# A search of crystals of the CsCl type for a specified bulk modulus

From 12 crystals of the CsCl type, a crystal is to be identified whose bulk modulus is 69 GPa, within 7 GPa. The bulk modulus is obtained one candidate at a time from SevenNet-0 calculations in SevenNet 0.13.0. The values of volume per atom from earlier calculations are collected in the following table.

\begin{tabular}{lr}
\hline
candidate & volume per atom (Å³) \\
\hline
ScAg & 20.45 \\
MnNi & 12.40 \\
AlCo & 11.64 \\
AlRu & 13.60 \\
AlIr & 13.75 \\
ZnCu & 12.98 \\
GdAg & 24.97 \\
YZn & 22.97 \\
AlRh & 13.56 \\
CrFe & 11.39 \\
InRh & 17.04 \\
GaIr & 14.40 \\
\hline
\end{tabular}

Among crystals of the CsCl type, the bulk modulus has in earlier results mostly fallen as the volume per atom rises, and the search is guided accordingly.

Starting with AlCo, the calculated bulk modulus is 193 GPa. The value is too high. Taking YZn next, whose volume per atom is 22.97 Å³ and thus larger, gives 61 GPa. To raise the result, the search moves to a smaller volume per atom: ScAg, with 20.45 Å³, gives 76 GPa. This crystal is therefore the one sought, and the search ends.